Finding the shear strain between [001] and [010] at which Fe3Co4Ni5 (Pmm2) reaches a target mean nearest-neighbour distance

The aim of this numerical experiment is to find the shear strain between [001] and [010] at which the mean nearest-neighbour distance of Fe3Co4Ni5 (Pmm2) reaches 2.4680 Å, within 0.0030 Å, using SevenNet-l3i5 calculations in SevenNet. Within the present set of calculations, the setting can take only the values 0, +1.8, +3.6 and +5.4 %, and values in between are not accessible.

Starting at +1.8 %, we obtain 2.4550 Å. Since the value is too low and a single point cannot indicate which way to proceed, a second run at 0 % follows. It gives 2.4693 Å. With this value inside the tolerance, the search is complete after two runs.